LiNbO3 (R-3): choosing the thickness of a film with (0001) faces to reach a target mean nearest-neighbour distance

The question here is at which thickness of a film with (0001) faces the mean nearest-neighbour distance of LiNbO3 (R-3) reaches 1.8956 Å, within 0.0010 Å. We answer it with r2SCAN calculations in the unnamed plane-wave code. Keep in mind that calculations can be run only at 4.7, 9.5, 14.2 and 18.9 Å, so the answer has to be one of these settings.

The search begins at 9.5 Å, with a result of 1.9133 Å. The result lies above the target, but a single run says nothing about the direction. A second run at 14.2 Å gives 1.9208 Å. That step moved away from the target. The next run is at 4.7 Å, on the other side, and gives 1.8952 Å. That is close enough to the target of 1.8956 Å, and the search stops after three runs.